### The static permittivity of crystals that contain phosphorus: a targeted search

The target is a static permittivity of 9.72, within 0.10, among 14 crystals that contain phosphorus. The static permittivity is obtained for one candidate at a time from r2SCAN+D3(BJ) calculations in the unnamed code.

The table below gives, for each candidate, the minimum direct gap from earlier calculations.

| candidate | structure | minimum direct gap (eV) |
|---|---|---|
| CuPN2 | I-42d | 2.377 |
| AlGa4InP6 | R3 | 1.739 |
| Ga3AsP2 | P3m1 | 1.777 |
| Al3AsP2 | P3m1 | 2.915 |
| CdP2 | Pna2_1 | 1.964 |
| GaPSe2S2 | C2 | 2.315 |
| ZnGeP2 | I-42d | 1.593 |
| AlP | zinc blende | 4.013 |
| Al4GaP5 | R3m | 2.659 |
| AlP | wurtzite | 2.957 |
| MgGeP2 | I-42d | 1.690 |
| Ga2InP3 | I-4m2 | 1.687 |
| GaAlP2 | R3m | 1.312 |
| InPSe2S2 | C2 | 2.460 |

The choice is guided by earlier results for crystals that contain phosphorus, in which those with a larger minimum direct gap mostly have a lower static permittivity.

A first calculation for Ga2InP3 yields 11.82.

With the value too high, AlP (wurtzite) is chosen next for its larger minimum direct gap of 2.957 eV. Its result is 9.52.

A straight line through the last two results puts the target at a minimum direct gap of about 2.847 eV. Of the remaining candidates, Al3AsP2 comes nearest (2.915 eV), and it gives 9.65.

The result matches the target of 9.72, so this is the crystal that was looked for.